Goal of this workflow: an effective electron mass of 0.43 mₑ (within 0.01 mₑ) for WO3 (P2_1/c), reached by adjusting the biaxial strain in the (001) plane. Each run is a PBE calculation in CP2K 2026.2. Calculations are possible at -0.75, 0, +0.75 and +1.5 %, and at no other settings.

Our first setting is 0 %, which gives 0.48 mₑ. That is too high, and one run does not tell us which way to go, so we try -0.75 % next. It gives 0.66 mₑ. We reverse the direction of the search and run at +0.75 %. There the value is 0.43 mₑ. The result falls within the tolerance, which completes the search.